We sought to identify which of 11 crystals that contain carbon has a transverse speed of sound of 3.362 km/s, to within 0.080 km/s, by calculating the transverse speed of sound of one candidate at a time with PET-OMAD-S in UPET 0.3.1. Values of volume per atom for each candidate, taken from earlier calculations, are listed below.

| candidate | volume per atom (Å³) |
|---|---|
| NbW2CN2 (Amm2) | 10.392 |
| Hf5Al2C3 (R-3m) | 15.529 |
| Zr2TiC3 (I4/mmm) | 11.869 |
| ZrAlWC (P-6m2) | 14.659 |
| Zr2SiC (Pmc2_1) | 14.315 |
| Ti2Ta2NbC5 (Imm2) | 10.556 |
| TiVCN (P4/mmm) | 9.100 |
| TaNbSi2C4 (P3m1) | 12.221 |
| HfMoC2 (P-3m1) | 11.512 |
| SiC (R-3m) | 10.864 |
| Ta2VC3 (P-3m1) | 10.226 |

Among crystals that contain carbon, earlier results show that a larger volume per atom generally goes with a lower transverse speed of sound. This trend guided the choice of candidates.

Ta2VC3 was calculated first, with a transverse speed of sound of 3.770 km/s.

The result lies above the target. The next candidate, SiC, has a larger volume per atom (10.864 Å³) and gave 7.093 km/s.

The result for SiC moved away from the target, contrary to the rule of thumb, which indicates that the volume per atom is not the only factor. The search was nevertheless continued. Since the value was too high, Hf5Al2C3 was calculated next, its volume per atom of 15.529 Å³ being larger. The result was 3.030 km/s.

A linear estimate based on the two latest results puts the target near a volume per atom of 15.148 Å³. The nearest remaining candidate is ZrAlWC, with 14.659 Å³, which yielded 3.350 km/s.

As the value lies within the tolerance, this is the crystal sought, found after four runs.